Among 11 crystals that contain silicon, a crystal with a formation energy of -2.76 eV/atom, within 0.10 eV/atom, is sought. Candidates are calculated one after the other with SevenNet-0 in SevenNet 0.13.0.

The mean atomic mass of each candidate is already known and is listed below.

```
candidate          mean atomic mass (u)
ZrNbSi2O8 (I-4m2)                    31
CoNiSiGe (Pmc2_1)                    55
CoNi2IrSi4 (Pm)                      60
WMoSi4 (P4/mmm)                      65
SiGe3O8 (Imm2)                       31
NiPt7Si6Ge2 (Pm)                    109
HfSi3O8 (P2)                         33
ZrSiO4 (Pmma)                        31
Si2GeSn2 (R3m)                       73
ZnCuSi (P-62m)                       52
Al2Cd3SiO8 (Cm)                      39
```

In choosing candidates, use is made of earlier results for crystals that contain silicon, in which a higher formation energy was mostly found where the mean atomic mass was higher. A first calculation was made for Si2GeSn2, giving 0.13 eV/atom. That is too high, so the next candidate should have a lower mean atomic mass: ZrNbSi2O8, with a mean atomic mass of 31 u. It gives -2.83 eV/atom. The target of -2.76 eV/atom is met by this crystal, so the search is ended here.